We look among 10 crystals that contain tellurium for a maximum zone-centre phonon frequency without LO shift of 200 cm⁻¹ within 9 cm⁻¹, calculating one candidate after another with PET-OMAD-S in UPET 0.3.1.

The table lists the mean nearest-neighbour distance of every candidate, as known from earlier calculations.

```
candidate,structure,mean nearest-neighbour distance (Å)
Au2Ge2Te5,P-3m1,2.8675
ZnHg2Te3,I-4m2,2.7334
Li3AsTe4,I-42m,2.6439
NaAgTe,P4/nmm,2.9808
ZnTeH4N2,P2_1,1.3616
ZrMoTe8,P422,2.8479
Zn5TeSe4,Imm2,2.4566
Pb6Te2Se3S,Pm,3.0492
Mg6Te2SeS3,P31m,2.5154
Mg5TeSe4,Imm2,2.5895
```

Earlier results for crystals that contain tellurium show that those with a larger mean nearest-neighbour distance mostly have a lower maximum zone-centre phonon frequency without LO shift. This guides the choice. The first candidate is ZnTeH4N2, with a maximum zone-centre phonon frequency without LO shift of 3311 cm⁻¹. Too high, hence Au2Ge2Te5, with mean nearest-neighbour distance 2.8675 Å, which is larger. It gives 155 cm⁻¹. A linear estimate places the target near a mean nearest-neighbour distance of 2.8460 Å. Of the remaining candidates, ZrMoTe8 (2.8479 Å) is closest and yields 217 cm⁻¹. The search closes without a find. Between 2.8479 Å and 2.8675 Å, where the results and the guiding rule put the mean nearest-neighbour distance of the wanted crystal, there is no untried candidate. Of all results, the one for ZrMoTe8 came closest, at 217 cm⁻¹.